Calculations with GFN1-xTB in tblite are used to find the pressure at which Ti8C5 (R-3m) has a volume per atom of 11.65 Å³, within 0.04 Å³. The workflow accepts 0, 4, 8, 12 and 16 GPa as settings and no others.

A first calculation at 0 GPa gives 11.85 Å³.

The result is too high, and because pressure lowers the volume per atom, the search moves to 8 GPa. This run gives 11.45 Å³.

The last two runs define a straight line that meets the target at about 4.0 GPa. The nearest possible setting, 4 GPa, yields 11.64 Å³.

This value is close enough to the target, and the search stops here.

Each run mentioned so far is listed below, ordered by the time it was made.

| pressure (GPa) | volume per atom (Å³) |
|---|---|
| 0 | 11.85 |
| 8 | 11.45 |
| 4 | 11.64 |